### Dependence of the volume per atom of W (bcc) on biaxial strain in the (001) plane

Calculations with r2SCAN in the unnamed plane-wave code were used to establish at which biaxial strain in the (001) plane the volume per atom of W (bcc) comes to 15.515 Å³, with a tolerance of 0.030 Å³. Runs can be carried out at -3, -2, -1 and 0 % and at no other settings.

The first run, at -1 %, gave 15.716 Å³. It is known that stretching a crystal usually gives it more volume. Because the current value is too high, -2 % was chosen next, and it yielded 15.518 Å³. The target of 15.515 Å³ is thereby met within the tolerance, and the search was stopped.